The band gap of HgS (zinc blende) should reach 0.46 eV, within 0.06 eV. The thickness of a film with (110) faces needed for this is found from PBEsol+D3(BJ) calculations in SIESTA. Calculations are available only at the following settings: 4.2, 8.3, 12.5 and 16.7 Å.

The run at 4.2 Å comes first and gives 1.57 eV. A value that is too high at an extreme setting leaves one direction open. The search moves to 12.5 Å, which gives 0.65 eV.

Moving further in the same direction, the run at 16.7 Å gives 0.45 eV. With this value inside the tolerance, the search is complete after three runs.